**A search among crystals that contain scandium for a wanted band gap**

We seek, among 13 crystals that contain scandium, a crystal with a band gap of 4.905 eV. A deviation of 0.200 eV is accepted. Each candidate is calculated separately with MS2, using VASP 6.6.1. The volume per atom of each candidate is known from earlier calculations. The values are listed below.

```json
[
  {"candidate": "ScAl2In3N6", "structure": "P31m", "volume per atom (Å³)": 13.541},
  {"candidate": "LaSc2AlO6", "structure": "R3", "volume per atom (Å³)": 11.524},
  {"candidate": "YScO3", "structure": "P3m1", "volume per atom (Å³)": 12.306},
  {"candidate": "ScTaSn2O6", "structure": "P4/mmm", "volume per atom (Å³)": 13.211},
  {"candidate": "Sc3InB", "structure": "Pm-3m", "volume per atom (Å³)": 20.555},
  {"candidate": "Sc3AlC", "structure": "Pm-3m", "volume per atom (Å³)": 18.376},
  {"candidate": "Y2ScInN4", "structure": "I-4m2", "volume per atom (Å³)": 13.352},
  {"candidate": "ScAlSi2O7", "structure": "C2", "volume per atom (Å³)": 10.461},
  {"candidate": "Y2ScAl2N5", "structure": "R3m", "volume per atom (Å³)": 14.182},
  {"candidate": "ScGaO3", "structure": "R3c", "volume per atom (Å³)": 10.690},
  {"candidate": "Sc3PbB", "structure": "Pm-3m", "volume per atom (Å³)": 20.510},
  {"candidate": "ScHf", "structure": "Cmmm", "volume per atom (Å³)": 22.684},
  {"candidate": "Sc2O3", "structure": "R-3c", "volume per atom (Å³)": 11.842}
]
```

For crystals that contain scandium, earlier results indicate that the volume per atom and the band gap tend to move in opposite directions. This informs which candidate to try.

1. The starting candidate is YScO3. The value obtained is 4.023 eV.
2. The result lies below the target. We therefore turn to a crystal with a smaller volume per atom: ScAlSi2O7, at 10.461 Å³. Its value is 5.095 eV.

With this result the target is met. The search ends here.